Which biaxial strain in the (001) plane gives SrCaTi2O6 (I-42m) a density of 4.84 g/cm³, within 0.01 g/cm³? Calculations with r2SCAN+D3(BJ)-ATM, carried out in the unnamed code, settle this. No settings other than -3.6, -2.4, -1.2 and 0 % can be run.

At 0 %, the first calculation gives 4.62 g/cm³. Because stretching a crystal usually lowers its density, the search can respond to a value that is too low in a definite way. It continues with -1.2 %. That run gives 4.70 g/cm³.

A straight line through the last two runs reaches the target at about -3.3 %. The nearest available setting is -3.6 %, which gives 4.84 g/cm³. This result is within the tolerance. No further run is needed.

The following table summarizes every run in chronological order.

| strain (%) | density (g/cm³) |
|---|---|
| 0 | 4.62 |
| -1.2 | 4.70 |
| -3.6 | 4.84 |